The question here is which pressure brings the volume per atom of LaS (rock salt) to 25.029 Å³, within 0.060 Å³. We answer it with r2SCAN+D4 calculations in VASP 6.6.1. The choice is limited to the settings that can actually be calculated, namely 0, 1, 2 and 3 GPa.

The first run, at 1 GPa, gives 24.931 Å³.

Physics gives a clear hint here, since pressure lowers the volume per atom. As the value so far is too low, the next step is 0 GPa, which yields 25.209 Å³. No setting hits the target. The target of 25.029 Å³ lies between the results for 0 GPa and 1 GPa, two neighbouring settings, yet neither comes within the tolerance. The closest is 1 GPa, at 24.931 Å³. A straight line between the two results would reach the target at about 0.6 GPa.